Finding the biaxial strain in the (0001) plane that gives LuY3O6 (R3) the wanted minimum direct gap

We look for the biaxial strain in the (0001) plane at which LuY3O6 (R3) has a minimum direct gap of 4.3 eV, within 0.1 eV, and run PBE calculations in GPAW 26.7.0 to find it. We pick the answer from 0, +1.2, +2.4 and +3.6 %, because those are the only settings we can run.

We begin with 0 %, which gives 4.5 eV. We begin at the edge of the range and get a value that is too high. This leaves one direction open, so we continue with +1.2 % and obtain 4.3 eV. That is within the tolerance, so no further runs are needed.